### Tuning the density of Li2BiSbO6 (P4/m) through the pressure

The aim is to find the pressure at which the density of Li2BiSbO6 (P4/m) reaches 5.96 g/cm³ within 0.03 g/cm³. Each run uses PBE in VASP. Only the settings 0, 3, 6, 9 and 12 GPa are available for calculation.

The first run, at 0 GPa, gives 5.88 g/cm³. The search has so far given a value that is too low. We used the fact that pressure raises the density to choose the next setting. That setting is 6 GPa. The result is 6.15 g/cm³. A linear estimate gives about 1.8 GPa. The nearest setting that can be used is 3 GPa. It gives 6.02 g/cm³. The search stops at the neighbouring settings 0 GPa and 3 GPa. The target of 5.96 g/cm³ lies between the two results. Neither of them is within the tolerance. We report 3 GPa as the closest, with 6.02 g/cm³. A straight-line estimate between the two gives about 1.7 GPa.